# Adjustment of pressure to reach the required effective hole mass of GaInO3 (I4/mcm)

The objective was an effective hole mass of 0.93 mₑ (tolerance 0.01 mₑ) for GaInO3 (I4/mcm), adjusted through the pressure. Runs were done in VASP with PBEsol. Runs were restricted to 0, 2.5, 5 and 7.5 GPa.

Run one was done at 7.5 GPa and gave 0.89 mₑ. Since the first run was already at the limit of the range and gave too low a value, the remaining settings all lay in one direction. 5 GPa was selected next. Result: 0.91 mₑ.

A straight-line estimate through the last two results gave roughly 2.5 GPa. Rounded to the nearest available setting, 2.5 GPa, this yielded 0.93 mₑ. This was within the tolerance, and the search ended after three runs.